Screening crystals that contain zinc for a given effective electron mass

Which of 12 crystals that contain zinc has an effective electron mass of 0.06 mₑ, within 0.01 mₑ? The effective electron mass is calculated with PBEsol in VASP, one candidate at a time.

The candidates and their band gaps, known from earlier runs:

```
candidate	structure	band gap (eV)
Zn2Be2Te2SeS	P3m1	1.00
Zn2Cd3Te5	R3m	0.68
Zn5TeSeS3	Imm2	1.08
Zn2CdBr4F2	I4/mmm	1.43
Zn8Te4Se3S	I-4m2	0.88
ZnHgS2	P2	0.34
ZnCd3Te3Se	Amm2	0.57
TiZnCl6	R-3	1.73
Zn3CdS2O2	Amm2	0.85
Mg4ZnCd3Te8	R3m	1.26
ZnCd3Se2S2	Pmm2	0.77
Sc2Zn2GaInO8	Cm	1.75
```

Past results for crystals that contain zinc: where the band gap is larger, the effective electron mass is mostly larger too. Choosing candidates on that basis.

The first crystal calculated is Mg4ZnCd3Te8, giving 0.11 mₑ.

The value is too high, so the next pick has a smaller band gap. Zn5TeSeS3, with 1.08 eV, gives 0.13 mₑ.

The result for Zn5TeSeS3 moved away from the target, against the rule of thumb, so band gap is not all that counts. Carrying on. Since the last result is too high, tried Zn2Be2Te2SeS (a smaller band gap, 1.00 eV) and got 0.25 mₑ.

This went the wrong way. Zn2Be2Te2SeS does not follow the rule, so there is more to it than the band gap. Search continues. Since the last result is too high, tried Zn3CdS2O2 (a smaller band gap, 0.85 eV) and got 0.15 mₑ.

The last two results, joined by a straight line, meet the target at a band gap of about 0.71 eV. Of the remaining crystals, Zn2Cd3Te5 (0.68 eV) is closest. It gives 0.06 mₑ.

This crystal meets the target of 0.06 mₑ. Search ended after five runs.